We go through 11 crystals that contain magnesium one at a time, computing the effective electron mass with PBE in Quantum ESPRESSO 7.5, until one lands within 0.020 mₑ of 0.484 mₑ. Earlier calculations supply the minimum direct gap of the candidates. They appear in the following table.

```json
[
  {"candidate": "MgSiP2 (I-42d)", "minimum direct gap (eV)": 1.4},
  {"candidate": "MgZn3Te4 (Cm)", "minimum direct gap (eV)": 1.2},
  {"candidate": "Mg3HgSe2S2 (Pmm2)", "minimum direct gap (eV)": 1.3},
  {"candidate": "MgZn2CdTe4 (P3m1)", "minimum direct gap (eV)": 1.0},
  {"candidate": "MgZn4SeS4 (R3m)", "minimum direct gap (eV)": 1.7},
  {"candidate": "MgAl2Se4 (spinel)", "minimum direct gap (eV)": 1.8},
  {"candidate": "MgSc6HfO12 (C2)", "minimum direct gap (eV)": 4.1},
  {"candidate": "MgZnSi2N4 (P2_1)", "minimum direct gap (eV)": 3.9},
  {"candidate": "Rb2CaMgF6 (Fm-3m)", "minimum direct gap (eV)": 6.8},
  {"candidate": "MgGeO3 (R32)", "minimum direct gap (eV)": 2.9},
  {"candidate": "MgHgS2 (R3m)", "minimum direct gap (eV)": 0.7}
]
```

The choice follows a trend from earlier results: in crystals that contain magnesium, the minimum direct gap and effective electron mass mostly rise together, so a larger minimum direct gap points to a larger effective electron mass.

Mg3HgSe2S2 goes first, with an effective electron mass of 0.195 mₑ. The result lies below the target. Next is MgZnSi2N4, whose minimum direct gap is larger (3.9 eV), and it yields 0.348 mₑ. We fit a straight line to the last two results and find a minimum direct gap of about 6.2 eV. Among the rest, Rb2CaMgF6 (6.8 eV) is nearest. It gives 0.489 mₑ. This is the crystal we want, and the search ends.